### The search for a specified density among crystals of space group R-3

Among 10 crystals of space group R-3, we seek one with a density of 3.47 g/cm³ (within 0.09 g/cm³). Candidates are calculated singly, with CHGNet 0.3.0 in the chgnet package, until one meets this. The candidates, with their known mean atomic mass, are listed in the following table.

```
candidate  mean atomic mass (u)
MgGeO3                       29
Mn3TeO6                      39
Mn3SO6                       29
Mn3SeO6                      34
C                            12
Li2NbBiO6                    41
La2CdNiO6                    54
Li2TaNbO6                    38
CrIn6O12                     49
Mg3TeO6                      30
```

Within crystals of space group R-3, earlier calculations suggest that a higher mean atomic mass usually comes with a higher density. That tendency guides which candidate is tried next.

1. We start with MgGeO3. Its density is 4.75 g/cm³.
2. That is too high, so the next candidate is a crystal with a lower mean atomic mass: C, whose mean atomic mass is 12 u. It gives 3.47 g/cm³.

This crystal meets the requirement, and the search is complete.